# Target volume per atom of SiGeO4 (Cmmm): search over biaxial strain in the (001) plane

Sought: the biaxial strain in the (001) plane at which SiGeO4 (Cmmm) has a volume per atom of 8.70 Å³, within 0.01 Å³. Calculated with rigid-ion Morse in LAMMPS. Runs are possible only at the following settings: -2.25, -1.5, -0.75 and 0 %.

The search starts at 0 %, with a result of 8.87 Å³. The current value is too high. It is known that stretching a crystal usually gives it more volume. The next setting is therefore -1.5 %, giving 8.70 Å³. This meets the target within the tolerance. The search ends after two runs.